### Which of the crystals of two elements reaches a wanted density

Among 8 crystals of two elements, I search for a density of 2.37 g/cm³ within 0.20 g/cm³, using PBE in the unnamed plane-wave code for one candidate after another. Each candidate's mean atomic mass is known beforehand and appears below.

| candidate | mean atomic mass (u) |
|---|---|
| Zn2S (P4/mmm) | 54.27 |
| TlF (Fmmm) | 111.69 |
| PbTe (wurtzite) | 167.40 |
| NaW3 (P4/mmm) | 143.63 |
| Tl2Br (P6/mmm) | 162.89 |
| Cs2Mg (P6/mmm) | 96.71 |
| CdF3 (Im-3m) | 42.35 |
| Li2Si3 (P-3m1) | 19.63 |

My choice was guided by earlier results for crystals of two elements. In these, a higher mean atomic mass mostly comes with a higher density.

Zn2S comes first, and its density is 3.06 g/cm³.

The result is too high. I move to a lower mean atomic mass and try CdF3 (42.35 u), which gives 5.44 g/cm³.

The result for CdF3 moved away from the target, against the rule of thumb, so the mean atomic mass is not all that counts. I continue the search. To bring the value down, I pick Li2Si3, with a lower mean atomic mass (19.63 u), and get 2.26 g/cm³.

After three runs, Li2Si3 reaches the target with 2.26 g/cm³.